**A target density among crystals that contain titanium**

We calculate the density of 16 crystals that contain titanium one by one with PBEsol in the unnamed plane-wave code until one reaches 11.918 g/cm³ within 0.300 g/cm³.

Each candidate comes with a known mean atomic mass, collected in the table below.

| candidate | structure | mean atomic mass (u) |
|---|---|---|
| TiTaRhRu | P4mm | 108 |
| La2TiInO6 | R-3 | 54 |
| Hf3TiN4 | Cmmm | 80 |
| TiCrCN | R3m | 31 |
| Ti2VPt | Heusler | 85 |
| Ti2InGe | P6_3/mmc | 71 |
| TiMo5 | P4/mmm | 88 |
| ZrHf2TiC2N2 | P4/mmm | 69 |
| HfTiCN | P4mm | 63 |
| TiNbGe2O8 | C222 | 35 |
| ZrTi2N3 | I4/mmm | 38 |
| HfTi2WSi4 | Pmm2 | 71 |
| TiNiSi | half-Heusler | 45 |
| Ti2CO | R-3m | 31 |
| CaTiO3 | cubic perovskite | 27 |
| TiPtRuSi2 | I-4m2 | 80 |

Among crystals that contain titanium, a higher mean atomic mass mostly goes with a higher density, according to earlier results. The search uses this to pick the next candidate.

Our first calculation, for HfTiCN, gives a density of 9.669 g/cm³.

This is too low, so we turn to a crystal with a higher mean atomic mass: Ti2VPt, with 85 u, which gives 9.693 g/cm³.

To bring the result up, we take a crystal with a higher mean atomic mass, namely TiTaRhRu at 108 u. Its result is 12.090 g/cm³.

This gives 12.090 g/cm³ for TiTaRhRu, close enough to 11.918 g/cm³, and three runs complete the search.